In this exercise we ask at which share of Ba replaced by Ca the density of Ba3PbO (Pm-3m) reaches 5.527 g/cm³, within 0.060 g/cm³. We answer it with revPBE+D3(BJ) calculations in CP2K 2026.2. Keep in mind that results can be obtained for 0, 33.3, 66.7 and 100 % only, so those are the settings we can check.

Our first try is at 100 %, and it comes out at 5.096 g/cm³. We began at one end of the range and got a value below the target. The search can only continue in one direction now. Trying 33.3 % gives 5.917 g/cm³. A linear estimate from the last two runs puts the target at roughly 65 %. The nearest setting we can use is 66.7 %, which gives 5.499 g/cm³. That is close enough to the target of 5.527 g/cm³, and we can stop.